For Mg2Zn4Se5S (P3m1), we seek the share of Zn replaced by Cd that yields an elastic constant C33 of 95.1 GPa to within 1.0 GPa, by means of PET-OMAD-S calculations in UPET. The settings considered here are limited to 25, 50, 75 and 100 %.

Starting at 25 %, we obtain 103.7 GPa.

With the extreme setting yielding an excessive value in the first run, the remaining candidates all lie on a single side. The subsequent calculation at 50 % returns 94.8 GPa.

The target is reproduced within the tolerance, and the search terminates at this point.

Interpolating between the calculated points, the target of 95.1 GPa itself would be attained at about 49.2 %.